Screening crystals of three elements by transverse speed of sound

This search covers 10 crystals of three elements. The target is a transverse speed of sound of 5.514 km/s, within 0.100 km/s. We run PET-OMAD-S in UPET for one candidate at a time.

We already know the volume per atom of every candidate from earlier calculations:

```
candidate	structure	volume per atom (Å³)
Al3PN2	I-4m2	13.2
In3SbAs2	Cm	30.3
ZrTa3Si4	Pm	15.5
TaSi3C4	Cm	10.6
ZrNbB4	P6/mmm	9.5
Y3Zn2Tl	P-3m1	23.4
CsLuS2	R-3m	26.9
YAuPb	half-Heusler	25.5
In7BAs8	Pmm2	26.1
BaZn2Si2	I4/mmm	19.8
```

Among crystals of three elements, the transverse speed of sound is mostly lower where the volume per atom is larger. This is known from earlier results. We choose candidates with it in mind.

1. For BaZn2Si2, the first candidate, the transverse speed of sound is 2.876 km/s.
2. The result is too low. Next comes a crystal with a smaller volume per atom. We take ZrNbB4 (9.5 Å³) and get 5.486 km/s.

ZrNbB4 meets the target with 5.486 km/s. We needed two runs in total.